At which thickness of a film with (11-20) faces does the ionisation energy of AlInSbAs (P3m1) reach 5.08 eV, within 0.01 eV? Calculations with PBEsol in GPAW 26.7.0 are used to find out. The available settings are limited to 6.5, 8.6, 10.8 and 13 Å.

Run one is at 10.8 Å and comes out at 5.00 eV. Since the result is below the target and one run cannot show the way, the next run is at 13 Å. It comes out at 4.93 eV. Wrong direction. The next run goes to the other side, to 8.6 Å, and gives 5.09 eV. This is close enough to 5.08 eV, and the search ends.